Finding the biaxial strain in the (001) plane that gives CuW (P4/mmm) a desired density

The question here is at which biaxial strain in the (001) plane the density of CuW (P4/mmm) reaches 15.481 g/cm³, within 0.020 g/cm³. Calculations with PET-OMAD-S in UPET are used to answer it. Calculations are available only at the following settings: -3, -2, -1 and 0 %.

A first calculation at 0 % yields 15.086 g/cm³. The value so far is too low. Since stretching a crystal usually lowers its density, the next setting to try is -1 %, which gives 15.201 g/cm³. A straight line through the last two runs reaches the target at about -3.4 %. The nearest available setting is -3 %, which gives 15.479 g/cm³. This is within the tolerance, so the search ends here after three runs.

To summarise the procedure, the runs are set out below in the order in which they were carried out.

```
strain (%)	density (g/cm³)
0	15.086
-1	15.201
-3	15.479
```